At which biaxial strain in the (001) plane does NaZnF3 (Pnma) attain a mean nearest-neighbour distance of 2.0856 Å, within a tolerance of 0.0010 Å? Calculations with PBEsol in GPAW are used to answer this. The set of admissible settings is restricted to -3, -1.5, 0, +1.5 and +3 %.

The first run, at 0 %, gives 2.0812 Å. The present value is too low. As stretching a crystal usually moves its atoms apart, the appropriate next setting is +1.5 %. The calculation at this setting gives 2.0850 Å. The deviation from 2.0856 Å is within the tolerance. The search is therefore complete after two runs.